The task is to find, among 11 crystals of space group Pm-3m, a crystal with a mean nearest-neighbour distance of 3.2872 Å, within 0.0400 Å. Each candidate is calculated in turn with r2SCAN in VASP 6.6.1. The candidates and their mean atomic mass, which is known in advance, are as follows.

```
candidate,mean atomic mass (u)
La4BiSb3,141.2
LaPd3B,93.8
Sr3BiAs,109.4
LaY3Se4,90.2
Al4AsN3,28.1
Nb15Al,88.8
ScHf3N4,79.6
Pb4TeS3,131.6
Mg4SeO3,28.0
CdNi3N,60.5
Ba3SiO,91.2
```

In earlier results for crystals of space group Pm-3m, mean atomic mass and mean nearest-neighbour distance mostly rise together: a higher mean atomic mass tends to mean a larger mean nearest-neighbour distance.

1. The first candidate is Pb4TeS3, with a mean nearest-neighbour distance of 3.0652 Å.
2. We need to go up, so we try a higher mean atomic mass: La4BiSb3 at 141.2 u, which gives 3.2916 Å.

This is close enough, so the search ends with this crystal after two runs.